## Search for the pressure at which ZnAu (CsCl type) reaches a set volume per atom

Aim: the pressure that brings the volume per atom of ZnAu (CsCl type) to 14.93 Å³, within 0.06 Å³. Method: PBE in CP2K. The protocol allows runs at 0, 4, 8 and 12 GPa and at no other settings.

I begin with a run at 0 GPa and obtain 16.14 Å³. So far the value is too high. It is known that pressure lowers the volume per atom. I therefore choose 4 GPa as the next setting and obtain 15.65 Å³.

A straight line through the last two runs reaches the target at about 9.9 GPa. The nearest available setting is 8 GPa, which gives 15.25 Å³. Drawing a straight line through the last two runs puts the target at roughly 11.2 GPa. I take 12 GPa, the nearest available, and get 14.89 Å³. That meets the target of 14.93 Å³ within the tolerance, and the search ends after four runs.

Below, the runs described in this protocol are given in the order in which I made them.

\begin{tabular}{lr}
\hline
pressure (GPa) & volume per atom (Å³) \\
\hline
0 & 16.14 \\
4 & 15.65 \\
8 & 15.25 \\
12 & 14.89 \\
\hline
\end{tabular}